We seek the pressure that brings the density of Al3Ga3WO12 (R3) to 6.389 g/cm³. The tolerance is 0.010 g/cm³. Calculations use LDA in VASP. Calculations are available only at 0, 3, 6 and 9 GPa.

A first run at 3 GPa yields 6.312 g/cm³. The value so far is too low. Since pressure raises the density, the next run uses 9 GPa. It gives 6.460 g/cm³.

Drawing a straight line through the last two results points to about 6.1 GPa. At the nearest setting, 6 GPa, the result is 6.387 g/cm³. This is within the tolerance of the target, so the search stops.